We searched for the biaxial strain in the (10-10) plane that brings the volume per atom of MgZnO2 (P3m1) to 9.28 Å³ within 0.02 Å³, using rigid-ion Morse in LAMMPS 22 Jul 2025. The calculations are limited to -3, -2, -1 and 0 %.

A first calculation at -3 % yields 8.92 Å³. The current value is too low. Stretching a crystal usually gives it more volume, so -1 % is the next choice, and it gives 9.16 Å³. A straight line through the last two runs reaches the target near 0.0 %. The nearest available setting, 0 %, gives 9.29 Å³. This lies close enough to the target of 9.28 Å³, and the search is complete after three runs.

The full sequence of runs is given below.

| strain (%) | volume per atom (Å³) |
|---|---|
| -3 | 8.92 |
| -1 | 9.16 |
| 0 | 9.29 |